We calculate the shear modulus of 16 crystals that contain phosphorus one by one with PET-OMAD-S+D3(BJ) in UPET until one reaches 41.5 GPa within 1.0 GPa. Earlier calculations give the formation energy for each candidate, as the table lists.

```
candidate        structure  formation energy (eV/atom)
Ga4In4As3P5           Amm2                       -0.22
In6Sb2As3P            P31m                       -0.07
Ga6As5P               P3m1                       -0.28
Ga4As3P               Amm2                       -0.29
Ga4In4As7P              Pm                       -0.19
Al3GaIn2As3P3           Cm                       -0.30
In6SbAs2P3            P31m                       -0.09
NaSrIn3P4            P-43m                       -0.24
Al5GaP4N2               Cm                       -0.59
Al5In2As6P              Cm                       -0.30
AlGa2As2P             P3m1                       -0.33
Al5SbAs2P2           I-4m2                       -0.33
Al4InP5                R3m                       -0.42
In5SbP4                R3m                       -0.09
BP             zinc blende                       -0.46
Al5AsP4                I-4                       -0.48
```

The choice follows a trend from earlier results for crystals that contain phosphorus: where the formation energy is higher, the shear modulus is mostly lower.

The first candidate is Al5In2As6P, and its shear modulus comes out at 32.7 GPa. Too low. We therefore turn to Al5SbAs2P2, whose formation energy is lower at -0.33 eV/atom, and obtain 35.1 GPa. We are below the target and move to a lower formation energy: Al4InP5, at -0.42 eV/atom, yields 38.8 GPa. The linear estimate through the last two points is a formation energy of -0.49 eV/atom. The nearest candidate still open is Al5AsP4, with -0.48 eV/atom. The result is 40.9 GPa. This crystal meets the criterion, and the search closes.